Aim: the biaxial strain in the (001) plane that brings the volume per atom of TaNb3AsP3 (Cm) to 16.528 Å³, within 0.010 Å³. Method: CHGNet 0.3.0 in the chgnet package. I can run the calculations only at the following settings: 0, +1, +2 and +3 %.

Run 1 is at +2 %. It gives 16.703 Å³.

The last run left the value too high. Given that stretching a crystal usually gives it more volume, the next setting should be +1 %. With it I get 16.602 Å³.

I estimate the target at about +0.3 % with a straight line through the previous two runs. Running at 0 %, the nearest setting, I obtain 16.523 Å³.

That meets the target of 16.528 Å³ within the tolerance, and the search ends after three runs.